### Screening of crystals that contain gallium by band gap

Sought: a crystal among 14 crystals that contain gallium whose band gap is 2.17 eV, within 0.09 eV. The band gap is obtained with PBEsol in Quantum ESPRESSO, for one candidate at a time. Listed below, for each candidate, is the formation energy as obtained in earlier calculations.

\begin{tabular}{lr}
\hline
candidate & formation energy (eV/atom) \\
\hline
GaAlSb2 (Pmc2\_1) & -0.11 \\
AlGa2BP4 (P-42m) & -0.32 \\
Li3GaO3 (R32) & -1.68 \\
Ga2In2As3N (Pm) & -0.10 \\
AlGa5As4P2 (P1) & -0.36 \\
GaIn2SbAs2 (Cm) & -0.16 \\
AlGa2InAs4 (Pm) & -0.30 \\
Al3Ga3SbAs3P2 (Cm) & -0.33 \\
Sc2GaInN4 (Cmmm) & -0.99 \\
Ga3SbAs2 (I-4m2) & -0.22 \\
Sc2AlGaS6 (Cm) & -1.35 \\
ScGa2N3 (Cm) & -0.96 \\
GaBiO3 (R3c) & -1.56 \\
Sc2GaBiN4 (C2/m) & -0.75 \\
\hline
\end{tabular}

The choice was guided by earlier results for crystals that contain gallium, in which the band gap is mostly smaller where the formation energy is higher.

The first candidate is Ga2In2As3N, and its band gap comes out as 0.00 eV. A crystal with a lower formation energy is required, as the last value is too low. Sc2AlGaS6, whose formation energy is −1.35 eV/atom, yields 0.58 eV. The last value lies below the target. Moving to a lower formation energy, Li3GaO3 (−1.68 eV/atom) is calculated, and 2.12 eV is obtained. The target of 2.17 eV is matched within the tolerance by this crystal, and the search was closed after three runs.